### Biaxial strain in the (0001) plane required for a target volume per atom of Ca5ZnO6 (P-6m2)

Target: a volume per atom of 16.822 Å³ for Ca5ZnO6 (P-6m2), within 0.060 Å³, set by biaxial strain in the (0001) plane. Runs use rigid-ion Morse in LAMMPS. Settings other than -1.5, 0, +1.5 and +3 % are not available.

First run: 0 %, with 15.979 Å³.

With the value too low and given that stretching a crystal usually gives it more volume, the next run uses +3 %. It gives 16.785 Å³.

The target 16.822 Å³ is met within the tolerance, which ends the search after two runs.